Si2GeN4 (P2_1/m): finding the strain along [010] under uniaxial stress that gives a chosen band gap

The task is to find the strain along [010] under uniaxial stress that gives Si2GeN4 (P2_1/m) a band gap of 4.97 eV, to within 0.02 eV. The band gap is calculated with HSE06@PBE in GPAW. The calculations start from structures relaxed with another method, PBEsol. The settings open to calculation are -2, -1, 0, +1 and +2 %.

We begin at 0 %. The result is 5.21 eV. The value exceeds the target. To learn the direction, we try -2 %, which gives 5.32 eV. That step took the result in the wrong direction. At +2 %, on the opposite side, the value is 4.98 eV. This lies within the tolerance. The search ends here.